Search among crystals of three elements for a given refractive index

Target: a refractive index of 1.78 within 0.03, among 9 crystals of three elements. Each candidate is calculated in turn with r2SCAN+D3(BJ)-ATM in the unnamed plane-wave code. The minimum direct gap of the candidates, from earlier calculations:

| candidate | minimum direct gap (eV) |
|---|---|
| ZrHfO4 (I-4m2) | 4.861 |
| MgGeN2 (I-42d) | 3.240 |
| CdCN2 (R-3m) | 2.817 |
| LiNbO2 (P6_3/mmc) | 1.852 |
| SrCa2As2 (P-3m1) | 2.295 |
| Mg3ZnTe4 (P-43m) | 2.462 |
| CdH2O2 (P-3m1) | 2.667 |
| KNbO3 (R3m) | 3.599 |
| La2Si2O7 (P2_1/m) | 5.519 |

The search is guided by earlier results for crystals of three elements: where the minimum direct gap is larger, the refractive index is mostly lower.

Starting with MgGeN2: refractive index 2.17. Above the target, so a larger minimum direct gap is tried next. La2Si2O7, at 5.519 eV, gives 1.78. This crystal is the one looked for, and the search ends here.